From 11 films that contain indium, a crystal with a surface energy of 0.9 J/m², within 0.1 J/m², was sought. Each candidate was calculated individually with SevenNet-l3i5 in SevenNet 0.13.0. The table below gives the mean nearest-neighbour distance for each candidate, as obtained in previous calculations.

```
candidate,crystal structure,film,mean nearest-neighbour distance (Å)
AlGaInP3(11-20),P3m1,4.0 Å,2.354
In2S3(0001),R-3c,11.7 Å,2.586
AlInCu2O4(10-10),P-3m1,5.4 Å,1.885
InCuTe2(110),I-42d,6.7 Å,2.595
AlIn2As3(100),I-4m2,10.5 Å,2.574
In2O3(0001),R-3c,7.4 Å,2.087
GaIn2As3(11-20),P3m1,4.2 Å,2.546
ScInCdO4(11-20),R3m,8.7 Å,2.103
GaInBi2(001),P4_2/nmc,9.9 Å,2.980
InP(110),zinc blende,16.8 Å,2.564
GaIn2As2N(100),Imm2,7.8 Å,2.184
```

Earlier results for films that contain indium had shown a tendency for those with a larger mean nearest-neighbour distance to have a lower surface energy, and the search made use of this.

The first candidate was InP(110), for which the surface energy came out as 0.6 J/m². Since the value fell short of the target, the next candidate had a smaller mean nearest-neighbour distance. This was GaIn2As2N(100) (2.184 Å), which gave 0.3 J/m². The result for GaIn2As2N(100) moved away from the target, against the rule of thumb, so the mean nearest-neighbour distance did not determine the outcome by itself. The search continued. The next candidate, In2O3(0001), was chosen for its smaller mean nearest-neighbour distance of 2.087 Å, because the previous value was too low. It gave 0.9 J/m². This value agreed with the target of 0.9 J/m² within the tolerance, and the crystal was taken as the one sought.